# Effective electron mass across crystals of three elements: searching for a target value

Out of 15 crystals of three elements, the goal is one with an effective electron mass of 0.218 mₑ, within 0.050 mₑ. Candidates are calculated one after another with PBEsol in VASP.

Earlier calculations give the following band gaps for the candidates:

```
candidate,structure,band gap (eV)
SrZrO3,cubic perovskite,3.3
Ca2ZnO3,P-3m1,3.1
LuNbO4,P2/c,3.3
Zn2CdTe3,Cmc2_1,1.0
NaBiTe2,I4_1/amd,0.4
Nb2Te2O9,Fdd2,2.8
Rb2ClF,P4/mmm,4.8
Ba2SnO4,Pnma,2.8
MnCdTe2,Cm,0.9
LuBO3,R-3c,5.0
ZnHgS2,Pmc2_1,0.5
Zn3Cd2Te5,R3m,0.8
NaSrP,P4/nmm,0.3
Mg6Se5S,P-62m,2.5
Rb6TeSe2,Immm,1.8
```

Among crystals of three elements, a larger band gap has mostly gone together with a larger effective electron mass in earlier results, and we can use that to pick candidates. For Ca2ZnO3, the first one tried, the effective electron mass is 0.374 mₑ. That is too high, so the next candidate should have a smaller band gap: Ba2SnO4, with 2.8 eV. It gives 0.386 mₑ. That goes against the rule of thumb: Ba2SnO4 is further from the target, so the band gap alone doesn't decide it. We are above the target, so I chose Mg6Se5S, which has a smaller band gap (2.5 eV). The calculation gives 0.249 mₑ. So this crystal is the one, found after three runs.